The question is which of 11 films with (100) faces that contain selenium reaches an ionisation energy of 5.73 eV, with a tolerance of 0.05 eV. PBE calculations in VASP test one candidate at a time.

From earlier calculations, the band gap of every candidate is already known.

| candidate | crystal structure | film | band gap (eV) |
|---|---|---|---|
| Na3AsSe4(100) | P-42_1c | 7.4 Å | 1.546 |
| SnPbSe2(100) | P4/nmm | 4.3 Å | 1.298 |
| Cs2SeC2SN2(100) | – | 8 Å, Se at the surface | 3.783 |
| Al2SeS(100) | Pmn2_1 | 5.6 Å | 0.602 |
| NaBiSeS(100) | Pmn2_1 | 8.4 Å | 0.630 |
| Hg5Te3Se2(100) | Imm2 | 9.2 Å | 0.643 |
| Sc2GeTe3Se(100) | Imm2 | 5.8 Å | 0.860 |
| Cd2SeS(100) | Pmn2_1 | 6.4 Å | 1.600 |
| SnPb4SeS4(100) | I4mm | 8.5 Å | 1.232 |
| Cd5TeSe4(100) | I-4m2 | 6.7 Å | 1.242 |
| Zn5Se3S2(100) | I-4m2 | 4.0 Å | 2.449 |

Earlier results for films with (100) faces that contain selenium show that those with a larger band gap mostly have a higher ionisation energy, and this guides the choice.

The first calculation, for Sc2GeTe3Se(100), gives 4.93 eV. Since the value is too low, Zn5Se3S2(100) follows, with its larger band gap of 2.449 eV. The result is 5.82 eV. That lies above the target. Choosing a smaller band gap leads to Cd2SeS(100), at 1.600 eV, which gives 5.78 eV. This crystal is the one that was looked for, so the search ends here.